**Finding the biaxial strain in the (111) plane that gives CdTe (zinc blende) a desired volume per atom**

Suppose we need the volume per atom of CdTe (zinc blende) to be 33.4 Å³, within 0.1 Å³. Calculations with LDA in VASP 6.6.1 tell us which biaxial strain in the (111) plane achieves this. Calculations are available only at the following settings: 0, +0.75, +1.5 and +2.25 %.

Starting at +1.5 %, the result is 33.7 Å³. The value so far is too high. Since stretching a crystal usually gives it more volume, the next setting to try is +0.75 %, which gives 33.4 Å³. The result lies within the tolerance of the target value, so no further runs are needed.